Using PET-OMAD-S in UPET, we searched for the strain along [100] under uniaxial stress at which ZrTi2NbSi8 (Pm) has a mean nearest-neighbour distance of 2.503 Å, within 0.001 Å. Only -2, -1, 0, +1 and +2 % are available as settings for the runs.

A first calculation at 0 % yields 2.506 Å. It is known that stretching a crystal usually moves its atoms apart. The result so far was too high, so the next setting was −1 %. This gave 2.503 Å. This meets the target within the tolerance. The search required two runs.